## Reaching a wanted lattice parameter c in MgZnO2 (P3m1) by adjusting the pressure

We now ask at which pressure the lattice parameter c of MgZnO2 (P3m1) reaches 5.081 Å, to within 0.005 Å, and we answer this with calculations using PBEsol in VASP. Here the choice is limited: a run can be performed at 0, 1.5, 3 and 6 GPa, and at no other setting.

The first run, at 0 GPa, gives 5.129 Å. We know that pressure usually shortens the lattice parameters. With the current value too high, this points us toward 3 GPa, and the run there gives 5.080 Å. That falls within the tolerance, so no further runs are needed, and the search is complete after two runs. By interpolation between the runs, we can place the exact value of 5.081 Å at roughly 2.94 GPa.